Selection by density within a set of crystals of space group P-3m1

Among 9 crystals of space group P-3m1, which one has a density of 3.05 g/cm³? The tolerance is 0.20 g/cm³. Candidates are calculated one after another with r2SCAN+D3(BJ) in VASP. For every candidate, the mean atomic mass is known in advance. It is listed below.

| candidate | mean atomic mass (u) |
|---|---|
| As4SeS | 68.5 |
| ZrTi2S6 | 42.1 |
| Bi4Sb2Se3 | 146.3 |
| GeSnSe4 | 84.5 |
| ZrSi3S8 | 36.0 |
| Hf2TiS6 | 66.4 |
| Zr3Se4S2 | 72.6 |
| Re2SeS3 | 91.3 |
| PtSb2 | 146.2 |

Earlier results for crystals of space group P-3m1 show that those with a higher mean atomic mass mostly have a higher density. This trend guides the choice of candidates.

We start with GeSnSe4. The calculation gives 5.72 g/cm³.

This is too high. A crystal with a lower mean atomic mass is next: ZrTi2S6, with 42.1 u. It gives 3.45 g/cm³.

The result exceeds the target. So we choose ZrSi3S8, whose mean atomic mass is lower at 36.0 u. Its result is 3.10 g/cm³.

This is the crystal that was looked for. No further candidates need to be checked.